Calculations with PBEsol, run in GPAW, were set up to find the strain along [010] under uniaxial stress at which the mean nearest-neighbour distance of Si5Ge3 (Cmm2) reached 2.369 Å, give or take 0.001 Å. Only a fixed set of settings was available for the simulations: -1.6, -0.8, 0, +0.8 and +1.6 %.

The search began at 0 %, which gave 2.379 Å. The value so far was too high. Since stretching a crystal usually moves its atoms apart, the next run used -1.6 %, which gave 2.369 Å. With that, the target of 2.369 Å was met, and the search stopped.